Finding the biaxial strain in the (0001) plane at which Y2O3 (P-3m1) reaches a target band gap

The goal is a band gap of 6.72 eV for Y2O3 (P-3m1), within 0.01 eV, by adjusting the biaxial strain in the (0001) plane. The runs below were done with DD-r2SCANH in VASP. Before these calculations, the structures had been relaxed with a different method, r2SCAN. Runs can be set up at 0, +0.8, +1.6 and +2.4 %, but not at any setting other than these.

The first run, at 0 %, gives 6.79 eV. The first run used a setting at one end of the range, and its value came out too high. That leaves only the settings on one side, so the next run uses +1.6 %. It gives 6.65 eV. Drawing a straight line through the last two points puts the target near +0.80 %. I used +0.8 %, the closest available setting, and got 6.72 eV. That counts as a match for the target, and the search is finished after three runs.